Suppose we want the phonon-limited resistivity at 300 K of ZrIr3 (Cu3Au type) to be 11.21 μΩ cm, within 0.10 μΩ cm. At which biaxial strain in the (001) plane does this happen? We find out through calculations with PBEsol, run in the unnamed plane-wave code. Only -1.5, 0, +1.5 and +3 % are available as settings for the runs, and any answer must be chosen from among them.

To get started, we calculate at 0 % and obtain 10.18 μΩ cm.

So far the result is too low. With only one point we do not know which way the setting should move, so a second run at +3 % follows, giving 11.15 μΩ cm.

That result is close enough to the target, 11.21 μΩ cm, and the search ends after two runs.